Among 8 crystals that contain selenium, we search for one with a Debye temperature of 175 K within 8 K. Candidates are computed one by one using PET-MAD-S 1.6+D3(BJ) in UPET.

Below, the candidates are listed with their known mean atomic mass.

| candidate | mean atomic mass (u) |
|---|---|
| Hg4Te3Se (P-43m) | 158 |
| Mg5PbSe3S3 (Cm) | 55 |
| Mg5Hg2Te6Se (Imm2) | 98 |
| Hg4Se3S (Pm) | 134 |
| AlAgTeSe (I2_12_12_1) | 85 |
| Ca4Se3S (Pm-3m) | 54 |
| InAgTeSe (I2_12_12_1) | 107 |
| ZnCu2SiSeS3 (Cm) | 49 |

The choice of candidates relies on a trend from earlier results for crystals that contain selenium: a higher mean atomic mass mostly goes with a lower Debye temperature.

Starting with Hg4Te3Se yields 124 K. A lower mean atomic mass is needed, and Hg4Se3S (134 u) is calculated next, returning 140 K. Following a straight line through the last two results points to a mean atomic mass of roughly 82 u. The nearest candidate, AlAgTeSe with 85 u, gives 190 K. Linear estimation from the latest pair suggests a mean atomic mass near 100 u, so Mg5Hg2Te6Se (98 u) is next, yielding 173 K. Matching the target of 175 K, this crystal is the one sought, found after four runs.